Which of 11 crystals that contain fluorine has an electronic permittivity of 2.174, within 0.040? We calculate the electronic permittivity one candidate at a time with r2SCAN+D3(BJ) in the unnamed code.

The table shows the minimum direct gap of every candidate, taken from earlier calculations.

| candidate | minimum direct gap (eV) |
|---|---|
| Cs2SiF6 (Fm-3m) | 8.20 |
| BaClF (P4/nmm) | 5.93 |
| CaClF (P4/nmm) | 6.29 |
| SnAs2H22C16Br6F2 (P-1) | 2.34 |
| SrClF (P4/nmm) | 6.49 |
| HfZnF6 (R-3) | 7.39 |
| BaTiF6 (R-3m) | 5.17 |
| MgF2 (rutile) | 8.14 |
| SrCa2F6 (I4/mmm) | 7.94 |
| BaYSe2F (P4/mmm) | 2.22 |
| TiZnF6 (R-3) | 4.62 |

The choice follows a trend from earlier results for crystals that contain fluorine: where the minimum direct gap is larger, the electronic permittivity is mostly lower. The search begins with TiZnF6. Its electronic permittivity is 2.599. The result is too high, so we move to a crystal with a larger minimum direct gap: BaClF, with 5.93 eV. It gives 2.835. For BaClF, the value moves the wrong way despite its minimum direct gap. So minimum direct gap is not the only factor, and the search continues. We are above the target and move to a larger minimum direct gap: HfZnF6, at 7.39 eV, yields 2.260. A linear estimate from the last two results suggests a minimum direct gap of roughly 7.61 eV. The closest remaining candidate is SrCa2F6, with 7.94 eV, whose calculation yielded 2.190. The result identifies this crystal as the one sought, which completes the search.